This search goes through 11 crystals of space group I-4m2 to find one with a minimum direct gap of 1.41 eV within 0.10 eV. The calculations use r2SCAN in VASP 6.6.1, one crystal at a time. The crystal structures used here had been relaxed beforehand with PBEsol. Each candidate's mean atomic mass, which is known beforehand, is given below.

```
candidate,mean atomic mass (u)
Zn4CdSe5,77
ScAl2N3,23
Al3Ga2As4P,55
Al2InB5N8,21
LiBeAgS2,38
Cd7Se2S5,79
HfSi2SnO8,40
LaYV2O8,38
AlSnBrN2,51
LaMg2TaN4,53
GaIn2P3,65
```

The choice of candidates is guided by earlier results for crystals of space group I-4m2, in which a higher mean atomic mass mostly came with a smaller minimum direct gap.

Starting with LaYV2O8, we obtain a minimum direct gap of 3.33 eV. Since the value is too high, the next candidate is Zn4CdSe5, with a higher mean atomic mass of 77 u. Its result is 1.65 eV. The result lies above the target. We therefore move to a higher mean atomic mass and calculate Cd7Se2S5 (79 u), which yields 1.36 eV. This crystal is the one sought, and the search ends with three runs in total.